Among 12 crystals that contain nitrogen, a crystal with a band gap of 0.639 eV, within 0.090 eV, was sought by calculating the band gap of one candidate after another with AM05 in ABINIT 10.8.3. The atomic positions and cell shapes had been optimized beforehand with r2SCAN. The mean atomic mass of each candidate is already known and is listed in the following table.

| candidate | structure | mean atomic mass (u) |
|---|---|---|
| Sc3Al2GaN6 | Cm | 28.5 |
| MgZrN2 | R-3m | 35.9 |
| Sc3InN4 | I4/mmm | 38.2 |
| InAlN2 | Pmc2_1 | 42.5 |
| Nb4CN3 | Cmmm | 53.2 |
| HfWN2 | P-6 | 97.6 |
| HfMoN2 | P-6 | 75.6 |
| B2PN | P-4m2 | 16.7 |
| Ca2AuN | Heusler | 72.8 |
| Ca2NCl | R-3m | 32.4 |
| Ga5P4N | Imm2 | 48.7 |
| YSc2InN4 | Pmmm | 43.7 |

The choice was guided by earlier results for crystals that contain nitrogen, in which a higher mean atomic mass usually accompanied a smaller band gap.

1. Starting with InAlN2, the calculation gives a band gap of 1.379 eV.
2. Too high a value calls for a higher mean atomic mass, so Ca2AuN, with 72.8 u, follows and gives 0.251 eV.
3. From the last two results, a linear estimate points to a mean atomic mass of about 62.4 u. Among the crystals not yet calculated, Nb4CN3 lies nearest, at 53.2 u, and gives 0.000 eV.
4. With Nb4CN3, the result moved away from the target despite the rule of thumb, a sign that the mean atomic mass does not account for everything. As the value is below the target, YSc2InN4 is chosen next for its lower mean atomic mass of 43.7 u, and it gives 0.663 eV.

Its result meets the target of 0.639 eV within the tolerance, which identifies it as the crystal sought.